Let's find which biaxial strain in the (0001) plane brings the minimum direct gap of Ge3N4 (P6_3/m) to 2.181 eV, within 0.040 eV. The calculations use PBEsol in GPAW. Runs exist for -1.2, 0, +1.2 and +2.4 %. Those are the only settings we can pick from.

So first we try +1.2 %. That gives 1.713 eV. That's under the target, and a single run doesn't show the direction. So we try 0 %, and that gives 1.981 eV. A straight line through the last two results hits the target at roughly -0.9 %. The nearest setting to that is -1.2 %, which gives 2.204 eV. That is within the tolerance, so the search ends here, after three runs.